**ZnSe (zinc blende): finding the biaxial strain in the (001) plane that gives the wanted strain normal to the plane**

Our target is a strain normal to the plane of -0.544 % for ZnSe (zinc blende), within 0.100 %. We vary the biaxial strain in the (001) plane and calculate each setting with Stillinger-Weber in LAMMPS 22 Jul 2025. We restrict the search to -1, -0.5, +0.5 and +1 %, since the setup allows runs at these settings only.

Our first run uses -1 % and returns 1.036 %.

The current value is too high, and a crystal that is stretched in a plane usually gets thinner across it. The next run therefore uses +0.5 % and returns -0.510 %. This falls within the tolerance, which completes the search in two runs.